Which of the crystals that contain selenium has the density we need

This search covers 10 crystals that contain selenium and looks for a density of 4.033 g/cm³ within 0.100 g/cm³, using PBEsol as implemented in the unnamed plane-wave code for one candidate after another. The table below lists the mean atomic mass of each candidate, which is already known.

| candidate | mean atomic mass (u) |
|---|---|
| Cd3TeSeS (Imm2) | 95.98 |
| Li2Al2Te3Se (C2) | 66.20 |
| SnSeO4 (Pnma) | 43.61 |
| Pd6Te5Se (R32) | 112.96 |
| Ba2SrRuSe6 (R-3) | 93.72 |
| In2Se2S (P1) | 83.93 |
| V2AlGaSe8 (C2) | 69.20 |
| AgBiSe2 (R-3m) | 118.70 |
| Cd6Se5S (R3) | 91.78 |
| Zn5HgTe3Se3 (P3m1) | 95.60 |

For crystals that contain selenium, earlier results show a density that is mostly higher where the mean atomic mass is higher. We let this guide which candidate to try. We begin with Pd6Te5Se and obtain 9.147 g/cm³. The result is above the target. We move to a lower mean atomic mass and pick Li2Al2Te3Se (66.20 u), which gives 3.971 g/cm³. This is close enough to the target of 4.033 g/cm³, and the search ends with this crystal after two runs.